The task is to find the biaxial strain in the (001) plane at which the density of Ta (bcc) reaches 16.557 g/cm³, to within 0.020 g/cm³. Calculations with r2SCAN in the unnamed plane-wave code are used to answer it. Only the settings -1.5, -0.75, 0, +0.75 and +1.5 % are available for calculation.

A first calculation at 0 % yields 16.652 g/cm³. With the current result too high, the search moves to +1.5 %, because stretching a crystal usually lowers its density. The new value is 16.460 g/cm³. A straight line through the last two runs suggests +0.74 %. The nearest setting that can be used is +0.75 %, giving 16.558 g/cm³. This is within tolerance of the target, so the search ends after three runs.